### How we picked a crystal by its minimum optical phonon frequency from crystals of space group F-43m

We had 10 crystals of space group F-43m and wanted one with a minimum optical phonon frequency of 122 cm⁻¹, give or take 4 cm⁻¹. Each candidate took its own LDA calculation in GPAW 26.7.0, one after the other. From earlier calculations we already had the mean nearest-neighbour distance of each candidate, listed below.

| candidate | mean nearest-neighbour distance (Å) |
|---|---|
| Li2AlAg | 2.662 |
| Cd2AgSn | 2.985 |
| Li2AuSn | 2.757 |
| TaW2Mo | 2.728 |
| TaRuWMo | 2.696 |
| LiMgPdSn | 2.751 |
| TiTaRuW | 2.685 |
| NbMnAlCo | 2.525 |
| LiAgPtSn | 2.741 |
| MgCuPdSn | 2.724 |

The choice was guided by earlier results for crystals of space group F-43m, where those with a larger mean nearest-neighbour distance mostly had a lower minimum optical phonon frequency. We picked Li2AlAg to start with, and it came out at 190 cm⁻¹. To bring the value down, the next pick had a larger mean nearest-neighbour distance. It was Li2AuSn, whose mean nearest-neighbour distance was 2.757 Å, and the result was 122 cm⁻¹. Li2AuSn met the target with 122 cm⁻¹, after two runs.